At which pressure does HfSnO4 (R-3m) have a minimum direct gap of 2.73 eV? We accept a deviation of 0.01 eV. The calculations use LDA in SIESTA 5.4.2. The crystal structures were relaxed beforehand with another method, PBEsol. Only the settings 0, 5, 10, 15 and 20 GPa can be used for the runs.

Run 1 is at 0 GPa. We get 2.61 eV. The result of the first run, at an end setting, is too low. This leaves settings on one side only. So 10 GPa is the next choice. It gives 2.73 eV. The result is within the tolerance. The search is done.